The search covers 11 crystals of three elements. Minimum direct gap is calculated successively with r2SCAN in VASP until a value within 0.090 eV of 3.093 eV is found. Structure relaxation was carried out with PBE prior to the calculations reported here.

Each candidate is listed with its known mean atomic mass.

| candidate | mean atomic mass (u) |
|---|---|
| ZnSnO2 (Pm) | 54.02 |
| CuSbSe2 (Pnma) | 85.81 |
| SnPb2O4 (I4/mmm) | 85.30 |
| HfTiO4 (R-3m) | 48.39 |
| Pb5Te4Se (I4/mmm) | 162.54 |
| Si5SnC6 (R3) | 27.60 |
| Ru2SiGe (P2_1) | 75.71 |
| Al6GaSb7 (R3m) | 77.42 |
| Zr3GeO8 (Amm2) | 39.52 |
| BaSeS (Cc) | 82.79 |
| Al4AsP3 (Amm2) | 34.47 |

For crystals of three elements, earlier results indicate that the minimum direct gap is mostly smaller where the mean atomic mass is higher. Candidates are selected accordingly. SnPb2O4 is calculated first. Result: 2.594 eV. Below target. A candidate with a lower mean atomic mass is taken: Ru2SiGe, mean atomic mass = 75.71 u, giving 0.357 eV. The result for Ru2SiGe moved away from the target, contrary to the rule of thumb. Mean atomic mass is therefore not the only factor. Since the value is below the target, Si5SnC6 is chosen for its lower mean atomic mass (27.60 u). Result: 3.034 eV. Search complete: this crystal meets 3.093 eV.